**Matching a target effective electron mass within crystals of space group Fm-3m**

Problem: from 12 crystals of space group Fm-3m, find a crystal with an effective electron mass of 0.584 mₑ (tolerance 0.010 mₑ). The effective electron mass is computed with r2SCAN in GPAW 26.7.0 for one candidate at a time.

Earlier calculations give the following values of band gap for the candidates.

```
candidate,band gap (eV)
K2SeBr6,1.847
Cs2GeF6,7.251
Cs2TeI6,1.586
Cs2AgSbI6,0.604
Na2AgSbBr6,1.014
ZrHfPb2O6,2.869
Li2PtCl6,1.877
Rb2NaSbCl6,3.383
Li3Bi,0.765
HfTiPb2O6,2.790
BaSrHf2O6,4.249
Na2InAgF6,1.401
```

For crystals of space group Fm-3m, earlier results indicate that a larger band gap mostly goes with a larger effective electron mass. The search uses this relation.

First, Li3Bi is calculated, with an effective electron mass of 0.331 mₑ.

The last value is too low. Choosing a larger band gap leads to Rb2NaSbCl6, with a band gap of 3.383 eV, which gives 0.589 mₑ.

Its result lies within the tolerance, so this is the crystal that was looked for.